## Finding the biaxial strain in the (001) plane that gives Sc5AlN6 (C2/m) a chosen in-plane stress

This search looks for the biaxial strain in the (001) plane that gives Sc5AlN6 (C2/m) an in-plane stress of -9.5 GPa, to within 0.9 GPa. Each run is a PBE calculation in VASP 6.6.1. Runs can be made at -2, -1, +1 and +2 % only.

The first run is made at -1 %. The result is -4.6 GPa. The last result was too high. In general, more stretching needs more tensile stress. This led to -2 % as the next setting, with a result of -9.7 GPa.

The result lies within the tolerance. No further runs were needed. Exactly -9.5 GPa would lie at about -1.96 %, interpolated between the runs.